# Finding the strain along [11-20] under uniaxial stress that gives CaMg2Bi2 (P-3m1) a chosen volume per atom

For CaMg2Bi2 (P-3m1), we look for the strain along [11-20] under uniaxial stress at which the volume per atom equals 30.72 Å³ within 0.02 Å³. Each run uses SevenNet-0 in SevenNet. Our calculations admit no settings other than -4.5, -3, -1.5 and 0 %.

A first calculation at 0 % returns 30.97 Å³.

So far the value is too high. Given that stretching a crystal usually gives it more volume, the search turns to −3 %, where the calculation yields 30.71 Å³. With this value inside the tolerance, the search stops. It takes two runs in all.